Which share of In replaced by Ga brings the volume per atom of InAs (zinc blende) to 24.7 Å³ within 0.2 Å³? LDA runs in GPAW 26.7.0 decide it. Only 0, 25, 50, 75 and 100 % are available as settings.

Run 1, at 0 %, gives 27.2 Å³. Value too high at the extreme setting of the first run. That leaves settings on one side only. Next: 50 %, giving 24.7 Å³. That meets the target of 24.7 Å³ within tolerance after two runs. Search complete.